This page records a search for the pressure at which the minimum direct gap of Be4Te3Se (P-4m2) comes to 1.627 eV, with a tolerance of 0.010 eV. All runs use LDA (VWN) in FLEUR MaX-R8.1. Structures were not relaxed in these runs but taken from a prior relaxation with r2SCAN. The runs are restricted to 0, 2, 4 and 6 GPa. No other settings can be used.

We start at 0 GPa, which gives 1.817 eV. The first setting tried sits at the edge of the range, and the result was too high. Only settings on one side are left to try. 2 GPa comes next and yields 1.751 eV.

The linear estimate based on the last two results is about 5.8 GPa, so the next run is at 6 GPa, the nearest available setting. It gives 1.625 eV. The result lies within the tolerance, which ends the search after three runs.